Searching films with (100) faces for a chosen work function

Among 14 films with (100) faces, we look for a work function of 3.63 eV with a tolerance of 0.09 eV. The work function of each candidate is calculated with PBEsol in GPAW, one at a time. Each candidate's mean nearest-neighbour distance is known from earlier calculations. The values are:

| candidate | crystal structure | film | mean nearest-neighbour distance (Å) |
|---|---|---|---|
| LuCoCuP2(100) | I-4m2 | 7.5 Å | 2.32 |
| TaWGe4(100) | Cmmm | 9.4 Å | 2.62 |
| SiGe2C(100) | Pmn2_1 | 7.7 Å | 2.06 |
| Ba3Al2Si2(100) | Immm | 6.4 Å | 2.86 |
| Si3Ge2C(100) | I-4m2 | 9.1 Å | 2.15 |
| NbNi3(100) | Pmmn | 4.2 Å | 2.43 |
| BaMg2Ge2(100) | I4/mmm | 6.9 Å | 2.79 |
| HfNiSiGe(100) | Pmn2_1 | 7.8 Å | 2.43 |
| Ba5Mg3Ag2Ge5(100) | – | 12 Å, Ag at the surface | 2.90 |
| Ti2Si3Ge(100) | C2 | 6.3 Å | 2.54 |
| RuO2(100) | rutile | 6.7 Å | 1.90 |
| RbMnSb(100) | P4/nmm | 11.5 Å | 2.93 |
| NbAs2(100) | C2/m | 12.2 Å | 2.61 |
| YAlSi(100) | Cmcm | 8.0 Å | 2.69 |

Earlier results for films with (100) faces show that those with a larger mean nearest-neighbour distance mostly have a smaller work function. This rule guides the choice of the next candidate.

Starting with HfNiSiGe(100), we obtain 4.24 eV. Too high. Following the rule of thumb, we pick TaWGe4(100), with a larger mean nearest-neighbour distance of 2.62 Å. The result is 4.31 eV. TaWGe4(100) gives a result further from the target, although the rule of thumb suggested otherwise. Other factors besides the mean nearest-neighbour distance play a role. The search continues. To lower the result, we choose a larger mean nearest-neighbour distance. The candidate Ba5Mg3Ag2Ge5(100) (2.90 Å) gives 2.90 eV. Linear estimate: a mean nearest-neighbour distance of about 2.76 Å. Nearest candidate left: BaMg2Ge2(100), with 2.79 Å. Result: 3.57 eV. This result is within the tolerance, so this is the crystal being sought.